## Mg3As2 (Pn-3m): the biaxial strain in the (001) plane needed for a wanted density

Question: what biaxial strain in the (001) plane gives Mg3As2 (Pn-3m) a density of 3.206 g/cm³, within 0.007 g/cm³? The runs below use LDA as implemented in VASP. The settings I can compute are limited to 0, +0.8, +1.6 and +2.4 %.

Run one, at 0 %: 3.254 g/cm³. My current result is too high, and stretching a crystal usually lowers its density. I therefore chose +0.8 % and obtained 3.220 g/cm³. The last step went the right way but not far enough, so I go on to +1.6 %. It gives 3.186 g/cm³. Outcome: no suitable setting. +0.8 % and +1.6 % are neighbouring settings whose results enclose 3.206 g/cm³, but each misses the tolerance. Best of the two is +0.8 % (3.220 g/cm³). By linear interpolation the target would be met at about +1.13 %.